For LuH2 (fluorite), the biaxial strain in the (001) plane is sought at which the density equals 9.554 g/cm³ to within 0.020 g/cm³. The calculations use r2SCAN in VASP. Runs can be carried out at the following settings only: -3, -2, -1 and 0 %.

The search begins at 0 %, with a result of 9.384 g/cm³.
As stretching a crystal usually lowers its density, and the present result is too low, the setting -1 % lies on the appropriate side. Its run gives 9.491 g/cm³.
By a linear estimate from the last two runs, the target lies near -1.6 %. The closest available setting, -2 %, gives 9.596 g/cm³.
The settings -2 % and -1 % are adjacent, and the target, 9.554 g/cm³, falls between their results. Neither lies within the tolerance, so the search ends without a match. The nearest result is that of -2 %, 9.596 g/cm³. Linear interpolation places the target at about -1.6 %.

The table below records each run in the order performed.

```
strain (%),density (g/cm³)
0,9.384
-1,9.491
-2,9.596
```